The target is a minimum direct gap of 1.48 eV for WSeS (P6_3mc), with a tolerance of 0.02 eV. The biaxial strain in the (0001) plane is varied, and each setting is calculated with optB88-vdW in VASP. Only the values -2, -1, 0, +1 and +2 % can be sampled in the calculations.

The search begins at 0 %, which gives 1.60 eV. Too high so far. To find the direction, a second run is made at -1 %, giving 1.73 eV. A straight line through the last two runs reaches the target at about +0.9 %. The nearest available setting is +1 %, which gives 1.49 eV. The value is within the tolerance. No further runs are needed. The search took three runs.